### The biaxial strain in the (0001) plane at which HfVS4 (P-3m1) reaches a chosen maximum atomic spin moment

The maximum atomic spin moment of HfVS4 (P-3m1) depends on the biaxial strain in the (0001) plane, and the task is to find the setting at which it equals 1.127 μB within 0.006 μB. All calculations use PBE+D3(BJ) in GPAW. For this question, the available settings are -2, -1, 0, +1 and +2 %. Runs at any setting in between cannot be made.

As a starting point, a run at -2 % yields 1.009 μB. With the first run at an extreme setting and its value too low, all remaining choices lay on one side. Of these, -1 % was taken next. Its result was 1.046 μB. The last two runs define a straight line that crosses the target at about +1.2 %. Of the available settings, +1 % is closest, and it yields 1.098 μB. Drawing a straight line through the last two runs places the target near +2.1 %. The closest setting that can be used is +2 %, and there the result is 1.130 μB. This is within the tolerance, and the search ends here after four runs.